This entry records a search among 10 crystals that contain boron for a minimum direct gap of 4.054 eV, within 0.300 eV. I run r2SCAN+D4 in VASP 6.6.1 for one candidate at a time.

From earlier calculations I already have the mean nearest-neighbour distance for every candidate, listed below.

```json
[
  {"candidate": "BN (zinc blende)", "mean nearest-neighbour distance (Å)": 1.562},
  {"candidate": "GaBN2 (P-4m2)", "mean nearest-neighbour distance (Å)": 1.706},
  {"candidate": "GaBP2 (P-4m2)", "mean nearest-neighbour distance (Å)": 2.106},
  {"candidate": "GaB3N4 (Imm2)", "mean nearest-neighbour distance (Å)": 1.501},
  {"candidate": "AgBO2 (I-42d)", "mean nearest-neighbour distance (Å)": 1.723},
  {"candidate": "InB3N4 (P-43m)", "mean nearest-neighbour distance (Å)": 1.707},
  {"candidate": "GaB7N8 (Imm2)", "mean nearest-neighbour distance (Å)": 1.477},
  {"candidate": "BPO4 (I-4)", "mean nearest-neighbour distance (Å)": 1.473},
  {"candidate": "GaBAs2 (P-4m2)", "mean nearest-neighbour distance (Å)": 2.209},
  {"candidate": "LiBO2 (I-42d)", "mean nearest-neighbour distance (Å)": 1.596}
]
```

For crystals that contain boron, earlier results suggest that the minimum direct gap is mostly smaller when the mean nearest-neighbour distance is larger. I pick the next candidate with this in mind.

I start with GaBP2, which gives 0.971 eV. That is too low, so I take a crystal with a smaller mean nearest-neighbour distance: AgBO2, with 1.723 Å. It gives 2.070 eV. Too low, so I move to a smaller mean nearest-neighbour distance and pick BN (1.562 Å). The result is 9.561 eV. Going by a straight line through the last two results, the target lies near a mean nearest-neighbour distance of 1.680 Å. The closest remaining candidate is GaBN2, at 1.706 Å, which gives 3.981 eV. This is the crystal I was looking for.